**A search over films that contain magnesium for a given work function**

The task is to pick out, from 10 films that contain magnesium, a crystal whose work function is 5.201 eV within 0.040 eV. Each candidate is calculated in turn with PBE, using SIESTA.

We already have the mean nearest-neighbour distance of each candidate from earlier calculations. I have listed them here:

| candidate | crystal structure | film | mean nearest-neighbour distance (Å) |
|---|---|---|---|
| MgZn2O3(001) | Immm | 4.5 Å | 2.1089 |
| CaMg2(10-10) | – | 11 Å, Ca at the surface | 3.2159 |
| MgScZnPt(110) | – | 9 Å, Mg at the surface | 2.7416 |
| SrMgIn(10-10) | – | 9 Å, Mg at the surface | 3.2304 |
| Mg3Sc(111) | Cu3Au type | 7.8 Å | 3.1420 |
| Mg2AgAu(110) | – | 9 Å, Ag at the surface | 2.8216 |
| MgAl2Cu(001) | – | 7 Å, Al at the surface | 2.5422 |
| MgRh(110) | CsCl type | 6.6 Å | 2.6747 |
| Mg2ScCd(0001) | – | 7 Å, Mg at the surface | 3.0703 |
| Mg15Zn2Ag3(0001) | – | 12 Å, Zn at the surface | 3.0068 |

In earlier results for films that contain magnesium, the ones with a larger mean nearest-neighbour distance were mostly the ones whose work function was smaller, and that guided the order of the search.

1. The first calculation, for CaMg2(10-10), gave 2.216 eV.
2. The result lies below the target. The next candidate was MgZn2O3(001), with a smaller mean nearest-neighbour distance of 2.1089 Å, and it gave 5.205 eV.

Since that is close enough to 5.201 eV, this crystal is the one the search was meant to find, and the search ends after two runs.